Target: a strain normal to the plane of 0.3 % ± 0.1 % for Al4In2PN5 (P3m1). The setting varied is biaxial strain in the (0001) plane, and each run is a PBEsol calculation in VASP. The available settings are limited to -1, -0.5, +0.5 and +1 %.

The search begins at +1 %, which yields -0.7 %.
The value so far is too low. Since a crystal that is stretched in a plane usually gets thinner across it, the next run used -0.5 %, which gave 0.3 %.
As this is close enough to the target of 0.3 %, no further runs were needed.